We want the pressure at which Ge8Se5S3 (C2/m) has a mean nearest-neighbour distance of 2.744 Å, give or take 0.001 Å. The runs below use PBE in GPAW. The choice is limited to 0, 0.5, 1 and 1.5 GPa, so any answer has to be one of those.

The run at 0 GPa is the starting point, and it yields 2.759 Å. At this point the result is too high. The physics helps here: pressure usually brings the atoms closer together. So 0.5 GPa is the sensible next step, and it returns 2.751 Å.

Drawing a straight line through the last two points puts the target near 0.94 GPa. The closest setting I can use is 1 GPa, and it gives 2.744 Å. That meets the target within the tolerance, and the search ends here.